Target: a maximum zone-centre phonon frequency without LO shift of 629 cm⁻¹, within 9 cm⁻¹, among 8 crystals of space group Cmcm. Calculations are PBE+D3(BJ) in the unnamed plane-wave code, one candidate per run. I collected the mean nearest-neighbour distance of the candidates from earlier calculations:

| candidate | mean nearest-neighbour distance (Å) |
|---|---|
| K2AuF5 | 2.1525 |
| SiPbO3 | 1.9598 |
| Ta2NiS5 | 2.3379 |
| SnPbO3 | 2.1780 |
| ZrP5 | 2.3346 |
| AuO2 | 1.9802 |
| PbGeO3 | 2.0551 |
| ZrI5 | 3.0168 |

Among crystals of space group Cmcm, a larger mean nearest-neighbour distance has mostly gone with a lower maximum zone-centre phonon frequency without LO shift in earlier results, so I let that guide the choice.

1. The first candidate is Ta2NiS5, and its maximum zone-centre phonon frequency without LO shift comes out as 398 cm⁻¹.
2. The result is below the target, so I picked SiPbO3, with a smaller mean nearest-neighbour distance of 1.9598 Å. Result: 709 cm⁻¹.
3. The last two results point, along a straight line, to a mean nearest-neighbour distance near 2.0571 Å. I ran PbGeO3, whose mean nearest-neighbour distance is 2.0551 Å, and got 624 cm⁻¹.

The result for PbGeO3, 624 cm⁻¹, is close enough to 629 cm⁻¹. That took three runs.